Task: among 15 films with (010) faces, find one with an ionisation energy of 8.18 eV ± 0.10 eV. Candidates are calculated one by one with PBEsol in GPAW. For reference, the mean nearest-neighbour distance of each candidate, known from previous calculations, is tabulated here.

```
candidate       crystal structure                               film  mean nearest-neighbour distance (Å)
AlGa2As3(010)                  Cm                             18.1 Å                                 2.45
ZnCd3Se3S(010)                 Cm                              4.2 Å                                 2.41
GeSnO4(010)                P2_1/c                              4.6 Å                                 1.88
ZnCdHgTe3(010)               Imm2                              6.7 Å                                 2.69
Al4As3P(010)                   Cm                              6.0 Å                                 2.40
Si3GeBr(010)                    –  13 Å, H-capped, Br at the surface                                 2.32
In3Sb2As(010)                Imm2                              6.8 Å                                 2.71
AlB3As2P2(010)                 Cm                              3.4 Å                                 1.96
SiGeO4(010)                P2_1/c                              8.7 Å                                 1.77
Zn5HgTe6(010)                  Cm                              6.5 Å                                 2.60
Ge3SnTe4(010)                  Cm                             10.6 Å                                 2.76
AlInO3(010)                    Cc                              6.1 Å                                 1.79
GaIn2Sb3(010)                Imm2                             20.3 Å                                 2.71
Pb2O3(010)                   Cmcm                             22.2 Å                                 2.23
BaSeS(010)                     Cc                              9.6 Å                                 2.53
```

The selection was guided by earlier results for films with (010) faces, according to which those with a larger mean nearest-neighbour distance mostly have a lower ionisation energy. The search begins with In3Sb2As(010), which gives 4.77 eV. This is too low, so a crystal with a smaller mean nearest-neighbour distance is taken next: SiGeO4(010), with 1.77 Å. It gives 8.48 eV. By the linear estimate, the mean nearest-neighbour distance should be about 1.85 Å. Nearest among the remaining crystals: GeSnO4(010), 1.88 Å, giving 8.19 eV. With this result the search ends, since this crystal is the one being looked for.